For Y2GaInO6 (R3), the pressure is adjusted until the band gap comes to 3.09 eV, within 0.01 eV. The band gap is calculated with PBEsol in Quantum ESPRESSO 7.5. Runs are available only at 0, 4, 8, 12 and 16 GPa.

The search starts at 0 GPa. The result is 2.85 eV. The starting setting was the most extreme one available. Its value fell short of the target. Settings on the far side do not exist, so the search moved the other way. With 8 GPa, the value is 3.04 eV. The last change helped, but not enough. The next setting is 12 GPa. There the value is 3.09 eV. No further runs are needed. The tolerance is met.